Which of 9 crystals of four elements has a band gap of 2.259 eV, within 0.090 eV? The band gap is calculated with PBE in ABINIT, one candidate at a time. Before these calculations, the structures had been relaxed with PBEsol. Below, each candidate is listed with its mean atomic mass, which is known beforehand.

\begin{tabular}{lrr}
\hline
candidate & structure & mean atomic mass (u) \\
\hline
HfTiNb2Si8 & Amm2 & 53.1 \\
Na2ZrMoO6 & R3 & 32.9 \\
Ba2ZrTiO6 & P4/mmm & 51.0 \\
CsTlSn2Cl6 & P4/mmm & 78.7 \\
Li2TaNbO6 & R3 & 38.4 \\
Ge3SnTe2Se2 & R3m & 93.7 \\
W2MoSi5Ge & Cm & 75.2 \\
NaLiIn2Te4 & I422 & 96.2 \\
YSc2InN4 & I-4m2 & 43.7 \\
\hline
\end{tabular}

For crystals of four elements, earlier results show that mean atomic mass and band gap mostly move in opposite directions: a higher mean atomic mass usually means a smaller band gap. The choice follows from this.

For the first candidate, Li2TaNbO6, the calculation gives 3.552 eV. The value exceeds the target, which points to a crystal with a higher mean atomic mass. W2MoSi5Ge has 75.2 u, and its calculation gives 0.000 eV. From a straight line through the two latest results, we expect the target near a mean atomic mass of 51.8 u. The nearest remaining candidate is Ba2ZrTiO6, with 51.0 u, which gives 2.287 eV. No further crystals need to be checked, since this one is within the tolerance of the target.